For Al2NiRh (P4/mmm), the mean nearest-neighbour distance is to reach 2.529 Å, within 0.001 Å. The pressure needed for this is found with MACE-MPA-0 calculations in MACE. Runs are available only at 0, 1.5, 3, 4.5 and 6 GPa.

The first setting is 0 GPa. It gives 2.536 Å.

The next run uses 3 GPa and gives 2.522 Å. This choice follows from the last result, which was too high, and from the fact that pressure usually brings the atoms closer together.

A straight line through the last two points crosses the target at about 1.5 GPa. The run at 1.5 GPa, the nearest setting, gives 2.529 Å.

This meets the target of 2.529 Å within the tolerance. The search is complete.